The aim is to find which of 11 crystals of space group C2 that contain germanium has a minimum optical phonon frequency of 85.59 cm⁻¹, to within 3.00 cm⁻¹. The minimum optical phonon frequency is calculated for one candidate at a time with PET-OMat-S in UPET 0.3.1. Earlier calculations give the following values of bulk modulus for the candidates.

| candidate | bulk modulus (GPa) |
|---|---|
| ZrTi2TaSi6Ge2 | 134.8 |
| Si3Ge3N8 | 215.6 |
| TiMoSi3Ge | 164.3 |
| Ge3Sn3N8 | 124.8 |
| ZrTi2VSi6Ge2 | 133.8 |
| ZrTi2NbSi6Ge2 | 132.2 |
| Ta3SiGe5 | 155.1 |
| TaWSi2Ge2 | 174.3 |
| Ti3NbSi4Ge4 | 132.8 |
| Ta2NbSi3Ge3 | 165.3 |
| Hf3Ge3N8 | 121.2 |

The choice is guided by earlier results for crystals of space group C2 that contain germanium, in which a higher bulk modulus usually accompanies a higher minimum optical phonon frequency. Starting with Hf3Ge3N8 gives a minimum optical phonon frequency of 49.26 cm⁻¹. The result lies below the target. The next choice, ZrTi2TaSi6Ge2, has a higher bulk modulus of 134.8 GPa and gives 128.47 cm⁻¹. Drawing a straight line through the two latest results gives a bulk modulus of about 127.4 GPa. Ge3Sn3N8, with 124.8 GPa, is the nearest of those remaining and gives 82.92 cm⁻¹. That matches the target of 85.59 cm⁻¹ to within tolerance, so this crystal is the one sought, found after three runs.